At which biaxial strain in the (001) plane does the minimum direct gap of Al2SbAs (P-4m2) reach 1.145 eV, within 0.007 eV? This section answers the question with G0W0@PBE calculations in ABINIT 10.8.3. The structures were taken from an earlier relaxation with PBE. Calculations are available only at -2, -1, 0, +1 and +2 %.

The first run, at 0 %, gives 1.123 eV. This is too low, and a single run does not show which direction raises it, so a second run is made at +2 %. It gives 0.942 eV. The direction was wrong, so the setting is changed to -1 % on the other side. There the value is 1.146 eV. With this result inside the tolerance, the search is complete.

Every run mentioned above appears in the following table, ordered as the runs were carried out.

<table>
<tr><th>strain (%)</th><th>minimum direct gap (eV)</th></tr>
<tr><td>0</td><td>1.123</td></tr>
<tr><td>2</td><td>0.942</td></tr>
<tr><td>-1</td><td>1.146</td></tr>
</table>